The task is to find a crystal with a transverse speed of sound of 3.194 km/s, within 0.100 km/s. There are 9 crystals of space group Pm-3m to choose from. We calculate them one by one with MACE-MPA-0 in MACE 0.3.16. Each candidate's mean atomic mass is known in advance. It is listed below.

| candidate | mean atomic mass (u) |
|---|---|
| Zn3CdO4 | 46.6 |
| Cd4Se3S | 89.8 |
| Zr4C3N | 51.9 |
| Sc3PbB | 70.6 |
| Ba4Se3O | 100.3 |
| Ti4C3N | 30.2 |
| Fe3NiN | 48.0 |
| Ta4SiC3 | 98.5 |
| Ti3CrN4 | 31.5 |

Among crystals of space group Pm-3m, a higher mean atomic mass mostly goes with a lower transverse speed of sound. Earlier results show this. It guides our choice.

Our first choice is Cd4Se3S. The calculated transverse speed of sound is 2.063 km/s.

Too low. We need a lower mean atomic mass, so we take Zr4C3N (51.9 u). It gives 5.327 km/s.

A linear estimate through the two most recent results gives a mean atomic mass of about 76.7 u. Of the candidates still available, Sc3PbB lies nearest at 70.6 u, and its result is 3.151 km/s.

It is within the tolerance, so the search ends with this crystal.